Searching crystals of space group R-3c for a target band gap

Goal: find among 10 crystals of space group R-3c one with a band gap of 1.62 eV within 0.20 eV. Candidates are calculated one after another using LDA in GPAW.

The mean nearest-neighbour distance of each candidate is known from earlier calculations. The table below lists them.

| candidate | mean nearest-neighbour distance (Å) |
|---|---|
| TaAgO3 | 2.04 |
| YScO3 | 2.07 |
| Cu2Cl3 | 2.37 |
| CaCO3 | 1.49 |
| CdCS3 | 1.88 |
| LuBSe3 | 2.10 |
| Li2Cl3 | 2.37 |
| LuBS3 | 1.97 |
| LuBO3 | 1.54 |
| AlBiO3 | 1.99 |

Known trend for crystals of space group R-3c: as mean nearest-neighbour distance rises, band gap mostly falls. The choice of candidates follows this.

1. Candidate 1 is Li2Cl3. The calculated band gap is 0.00 eV.
2. That is too low. Next comes a crystal with a smaller mean nearest-neighbour distance: LuBSe3, at 2.10 Å. It gives 1.45 eV.

This is the crystal the search was for. The search ends.